To find out at which biaxial strain in the (0001) plane the Drude plasma energy of Ca2N (R-3m) equals 2.74 eV to within 0.01 eV, a series of PBEsol calculations was run in VASP 6.6.1. Only the settings -1.5, -0.75, 0, +0.75 and +1.5 % were available for the runs.

Starting at 0 %, the calculation returns 2.68 eV.

This value is lower than the target, and to find out which way to go a second run was made at +1.5 %, which gives 2.63 eV.

A straight line through the last two runs reaches the target at about −1.80 %, so the next run was made at the nearest available setting, −1.5 %, which gives 2.74 eV.

Since this result lies within the tolerance, the search was complete after three runs.